Finding the pressure at which K2ZrMoO6 (P4/mmm) has the desired volume per atom

The question is at which pressure the volume per atom of K2ZrMoO6 (P4/mmm) reaches 13.07 Å³, within 0.03 Å³. I answered it with PET-OMat-S calculations in UPET. Only 0, 2, 4, 6 and 8 GPa are available as settings for the runs.

Starting at 0 GPa, the result is 13.62 Å³. So far the value is too high. The next setting follows from the fact that pressure lowers the volume per atom, which points to 4 GPa. Its result is 13.26 Å³. Drawing a straight line through the last two results gives roughly 6.1 GPa. The next run is at 6 GPa, the nearest available setting, and gives 13.09 Å³. This is close enough to 13.07 Å³, and the search ends after three runs.